To answer at which share of Ag replaced by K the lattice parameter a of AgBr (rock salt) reaches 6.56 Å within 0.04 Å, runs with PBEsol in VASP are carried out. Only the settings 0, 25, 50, 75 and 100 % were available for the runs.

At 75 %, the first run yields 6.31 Å. One run does not reveal in which direction a higher value lies, so a second run is made at 25 %. The result is 5.86 Å. Moving away from the target means the other side must be tried, so a run is made at 100 %, which yields 6.55 Å. Since this result is close enough to the target of 6.56 Å, the search ends.